**Which of the films that contain oxygen has the wanted electron affinity**

Which of 15 films that contain oxygen has an electron affinity of 6.19 eV, within 0.20 eV? We calculate the electron affinity for one candidate at a time, using PBE in VASP.

We start from values found in earlier calculations. The following table gives the band gap for each candidate.

```
candidate        crystal structure                     film  band gap (eV)
Mg5ZnO6(100)                  C2/m                    9.0 Å           1.56
ScAlMgO4(11-20)                R3m                    6.5 Å           3.62
AlInO3(001)                   C2/m                    5.9 Å           1.03
AlGa3O6(100)                     –  12 Å, Al at the surface           2.33
BeO(100)                  P4_2/mnm                    9.3 Å           5.71
Ba2CaMoO6(110)               Fm-3m                   12.0 Å           2.07
VMnO4(001)                  P2_1/c                    4.9 Å           0.90
Rb2SnO2(100)            P2_12_12_1                    8.8 Å           1.75
YZnAsO(100)                 P4/nmm                    7.9 Å           0.95
ZrSiO4(100)                  I-4m2                    7.5 Å           3.08
SiGeO4(010)                 P2_1/c                   10.9 Å           2.74
LaLuO3(001)                   Pnma                    5.8 Å           3.01
LiAlO2(11-20)                 R-3m                    7.1 Å           3.25
GeSnO4(100)                 Pmn2_1                    7.7 Å           0.39
SnO2(100)                     Pbcn                    4.8 Å           1.34
```

For films that contain oxygen, earlier results suggest a pattern. Where the band gap is larger, the electron affinity is mostly smaller. We let this guide the search.

We begin with Ba2CaMoO6(110). Its electron affinity comes out as 2.86 eV. We are below the target, so the next crystal should have a smaller band gap. GeSnO4(100) fits, with 0.39 eV, and gives 6.24 eV. This is within the tolerance of the target, so this crystal is the one we were looking for.